We run CP2K 2026.2 with PBE at several values of the shear strain between [010] and [100] until the effective hole mass of SnSiO4 (Cmmm) lies within 0.010 mₑ of 1.558 mₑ. We take the crystal structures as relaxed with PBEsol and do not relax them again. The setup permits runs at 0, +1.5, +3 and +4.5 %. No intermediate or further settings enter the calculation.

At 0 %, the first calculation yields 1.469 mₑ.

The first run uses the outermost setting and returns a value that is too low, so every remaining candidate lies on one side of it. The next run uses +1.5 % and gives 1.491 mₑ.

Not far enough yet. The next run goes on to +3 % and returns 1.559 mₑ.

This is close enough to the target of 1.558 mₑ, and the protocol ends after three runs.